At what biaxial strain in the (001) plane does the band gap of Zn2SiGeN4 (Pc) come to 3.102 eV, within 0.020 eV? To answer this, we ran calculations with r2SCAN+D3(BJ) in GPAW at a sequence of settings. Before these calculations, the crystal structures had been relaxed with PBEsol. The set of settings we were able to run comprises 0, +0.75, +1.5 and +2.25 % and nothing else.

The search opened with a run at 0 %, which gave 3.216 eV. After the first run, made at an extreme of the range, came out too high, the direction of the search was fixed, and the following run at +0.75 % produced 3.107 eV. That is close enough to the target of 3.102 eV, and no further runs were needed.